A target density among crystals that contain tantalum

We want a crystal among 12 crystals that contain tantalum whose density is 10.859 g/cm³ to within 0.200 g/cm³. Each candidate is calculated separately with PBE in VASP. The following table gives the mean atomic mass, already known, for each candidate.

```
candidate,structure,mean atomic mass (u)
Ta2C,Fd-3m,124.64
HfTa2NbO8,Imm2,63.44
HfTa3Si4,Pm,104.21
Ti2TaCN2,P3m1,52.78
Ta4Nb2N3,C2/m,105.74
TaNbC2,P-4m2,74.47
TaV3C4,P-6m2,47.73
TaGe,NiAs type,126.79
TiTa2CN2,Cm,74.97
Ta2Nb3P5,Amm2,79.55
SrMgTaAlO6,F-43m,41.59
TaNbV2C4,P4/mmm,52.97
```

In earlier results on crystals that contain tantalum, the density was mostly higher for those with a higher mean atomic mass. This trend guides the choice. We begin with Ta4Nb2N3. Its density comes out as 13.001 g/cm³. This is too high, so the next candidate has a lower mean atomic mass: Ta2Nb3P5, at 79.55 u. It gives 8.265 g/cm³. The value is too low. Moving to a higher mean atomic mass, we take HfTa3Si4, whose mean atomic mass is 104.21 u, and obtain 10.945 g/cm³. This crystal is the match, and the search concludes.